**Tuning the mean nearest-neighbour distance of GaN (zinc blende) through the share of N replaced by P**

The question is at what share of N replaced by P the mean nearest-neighbour distance of GaN (zinc blende) equals 2.0392 Å, give or take 0.0200 Å. Each run is an r2SCAN calculation in the unnamed plane-wave code. The available settings are 0, 25, 50, 75 and 100 %, and no others.

We start at 100 % and get 2.3606 Å. We started at the end of the range, and the result came out too high. That leaves settings on one side only. Next is 75 %, which gives 2.1604 Å.

The last two runs, joined by a straight line, point to about 60 %. So the next run is at 50 %, the nearest setting available, and it gives 2.1034 Å. Drawing a straight line through the last two results gives roughly 22 %. The nearest setting we can use is 25 %, and it gives 2.0335 Å. That matches 2.0392 Å within the tolerance, so no more runs are needed.